The target is a mean nearest-neighbour distance of 2.256 Å (within 0.001 Å) for Hf2TaNbC4 (C2/m). Calculations with PBE in VASP locate the required biaxial strain in the (001) plane. We considered exclusively the values -1.5, -1, -0.5 and 0 %.

Initially, at 0 %, the value is 2.262 Å. Physical reasoning sets the next step: stretching a crystal usually moves its atoms apart. As the value is too high, the search continues at −0.5 % and obtains 2.256 Å. The result agrees with the target of 2.256 Å within the tolerance, and the search is complete.